Ge4Te2SeS (Pm): determination of the biaxial strain in the (001) plane that yields a specified volume per atom

This section determines the biaxial strain in the (001) plane required for Ge4Te2SeS (Pm) to reach a volume per atom of 25.073 Å³ within 0.050 Å³. All runs were performed in VASP 6.6.1 at the r2SCAN+rVV10 level. Calculations are available only at -2.4, -1.6, -0.8 and 0 %.

The search was started at 0 %, where a value of 25.411 Å³ was obtained. Because stretching a crystal usually gives it more volume, a result that is too high indicates on which side the next setting lies. -0.8 % was therefore run, giving 25.104 Å³. This is within the tolerance of the target, and the search was ended after two runs.